The question to be answered is at which biaxial strain in the (010) plane the mean nearest-neighbour distance of PdSi (Pnma) reaches 2.4469 Å, within 0.0010 Å. It is answered by calculations with PBEsol in GPAW 26.7.0. It is assumed that runs are possible at 0, +0.8, +1.6 and +2.4 % and at no other settings.

At +0.8 %, the calculation yields 2.4388 Å. It is known that stretching a crystal usually moves its atoms apart. With the current value too low, the setting is therefore moved to +2.4 %, and 2.4553 Å is obtained. The linear estimate from the last two runs is about +1.59 %. Since +1.6 % is the nearest available setting, it is chosen, and it gives 2.4465 Å. The target of 2.4469 Å is thus met within the tolerance, and the search is complete after three runs.